### Selecting one of the crystals of space group Pnma by its band gap

The question here is which of 15 crystals of space group Pnma has a band gap of 3.266 eV, to within 0.200 eV. I calculated the band gap of the candidates one after another with r2SCAN, using VASP 6.6.1. The structures used here had been relaxed with PBEsol in advance.

For all candidates the mean atomic mass is available beforehand. I list it in the following table.

| candidate | mean atomic mass (u) |
|---|---|
| PdSi | 67 |
| CaZrTe3 | 103 |
| Al2O3 | 20 |
| LiClO3 | 18 |
| CrAs | 63 |
| ZrPtSi | 105 |
| Mg2Hg | 83 |
| ZnIn2O4 | 51 |
| Ba2Sn | 131 |
| TiSO5 | 23 |
| NbMnP | 60 |
| GaHO2 | 26 |
| Li3PO4 | 14 |
| Ca3Au | 79 |
| CdSeO3 | 48 |

Within crystals of space group Pnma, earlier calculations show that the band gap mostly moves against the mean atomic mass, such that a higher mean atomic mass means a smaller band gap. The search followed this trend.

The search opened with GaHO2, which yielded 4.322 eV.

The value exceeds the target. I therefore chose a candidate with a higher mean atomic mass, namely CdSeO3 (48 u), and obtained 3.771 eV.

A linear estimate from the last two results places the target near a mean atomic mass of 68 u. The nearest remaining candidate is PdSi, with 67 u, which gave 0.000 eV.

A straight line through the last two results puts the target at a mean atomic mass of about 51 u. Of the remaining candidates, ZnIn2O4 comes closest, at 51 u, and it gave 1.195 eV.

The search did not yield a crystal with the target value of 3.266 eV. From the trend in my results and the rule I followed, the mean atomic mass of such a crystal should lie between 48 u and 51 u, but no candidate that I have not yet computed falls there. The closest was CdSeO3, with 3.771 eV.